**Finding a crystal with a required minimum direct gap among crystals that contain antimony**

The task is to find, among 10 crystals that contain antimony, a crystal whose minimum direct gap is 1.28 eV, allowing a deviation of 0.04 eV. We calculate the candidates one after another with PBEsol in the unnamed code. We start from earlier calculations, which provide the formation energy of each candidate. The following table summarizes them.

| candidate | structure | formation energy (eV/atom) |
|---|---|---|
| LiLuRhSb | F-43m | -0.8432 |
| Ga6SbAsP4 | C222 | -0.3097 |
| LiYRhSb | F-43m | -0.8712 |
| AlGaInSb3 | Cm | -0.0977 |
| LiScRhSb | F-43m | -0.8920 |
| K2BiSbO4 | C2 | -1.4792 |
| Ag2BiSbO4 | C2 | -0.7785 |
| Cs2BiSbO4 | C2 | -1.4555 |
| Al6SbAsP4 | C222 | -0.4447 |
| Na2BiSbO4 | C2 | -1.4600 |

Among crystals that contain antimony, a higher formation energy has mostly gone together with a smaller minimum direct gap in earlier results. This helps us decide which candidate to try next.

A first calculation is made for Ga6SbAsP4. The result is 0.73 eV.

This is too low, so we next choose a crystal with a lower formation energy: Ag2BiSbO4, whose formation energy is -0.7785 eV/atom. It gives 0.82 eV.

The result falls short of the target. Following the rule of thumb, we move to a lower formation energy and calculate Cs2BiSbO4, whose formation energy is -1.4555 eV/atom. The result is 2.27 eV.

The last two results define a straight line, which reaches the target at a formation energy of approximately -0.9933 eV/atom. The remaining candidate nearest to this is LiScRhSb, with -0.8920 eV/atom, and it gives 1.29 eV.

With this result we have found the crystal we were looking for, and no further candidates need to be examined.